The task is to find, among 13 films with (11-20) faces, one with an ionisation energy of 8.014 eV within 0.100 eV. Each candidate is calculated in turn with HSE06@PBE in GPAW. The crystal structures were relaxed beforehand with another method, PBE. For each candidate, earlier calculations provide the band gap:

| candidate | crystal structure | film | band gap (eV) |
|---|---|---|---|
| BaGeF6(11-20) | R-3m | 7.5 Å | 8.1 |
| LiYNCl(11-20) | R3m | 7.0 Å | 2.9 |
| CsRbF2(11-20) | R-3m | 8.4 Å | 6.2 |
| BaSrF4(11-20) | R-3m | 6.5 Å | 7.2 |
| Mg3ZnO4(11-20) | P3m1 | 6.6 Å | 4.0 |
| AlGaO3(11-20) | R3c | 9.9 Å | 3.8 |
| Cs2IF(11-20) | R-3m | 9.6 Å | 4.3 |
| Li2TaNbO6(11-20) | R-3 | 10.4 Å | 5.1 |
| ZnCdTe2(11-20) | R3m | 9.0 Å | 2.2 |
| GeSn2Te2Se(11-20) | P3m1 | 8.7 Å | 1.1 |
| AlAgO2(11-20) | R-3m | 8.7 Å | 2.7 |
| LaYO3(11-20) | P3m1 | 3.8 Å | 4.3 |
| GaP(11-20) | wurtzite | 5.8 Å | 1.8 |

Since earlier results for films with (11-20) faces mostly pair a larger band gap with a higher ionisation energy, this trend directs the search.

Starting with ZnCdTe2(11-20), the result is 5.745 eV. That is too low, so a crystal with a larger band gap comes next: Li2TaNbO6(11-20), with a band gap of 5.1 eV. It gives 8.019 eV. That matches the target of 8.014 eV, and the search stops after two runs.